The in-plane stress of Mg4VN4 (P-43m) is to be brought to -4.90 GPa, within 0.70 GPa, by choosing the biaxial strain in the (001) plane. Each run is a PBEsol calculation in Quantum ESPRESSO. Calculations can only be run at the following settings: -2.4, -1.2, +1.2 and +2.4 %.

The first run, at -2.4 %, gives -7.14 GPa.

At present the value is too low. It is known that more stretching needs more tensile stress, so the search moves to +1.2 %. This gives 3.19 GPa.

A straight line through the two latest results meets the target near -1.6 %, so the next run is at -1.2 %: -3.44 GPa.

The search ends without a match. Settings -2.4 % and -1.2 % sit next to each other and bracket -4.90 GPa, but both miss the tolerance. Of the two, -1.2 % comes closest with -3.44 GPa. Interpolating linearly gives an estimate of about -1.7 % for the target.